Strain along [110] under uniaxial stress as a control on the mean nearest-neighbour distance of AlAgPtRu2 (I4mm)

The aim is to find the strain along [110] under uniaxial stress at which AlAgPtRu2 (I4mm) attains a mean nearest-neighbour distance of 2.600 Å, to within 0.001 Å. Calculations with WC in SIESTA 5.4.2 provide the answer. Only the settings 0, +1.5, +3 and +4.5 % enter the calculations, so the answer must come from among them.

We begin at 0 % and obtain 2.624 Å. With the first run at the edge of the range and its value too high, every remaining candidate lies on one side. The search turns to +1.5 % and obtains 2.614 Å.

Drawing a straight line through the two latest results puts the target near +3.6 %. At +3 %, the closest setting on offer, the result is 2.606 Å. The two most recent runs define a straight line that meets the target at about +4.1 %. The run at +4.5 %, the nearest available setting, gives 2.600 Å. The value now falls within the tolerance, which ends the search after four runs.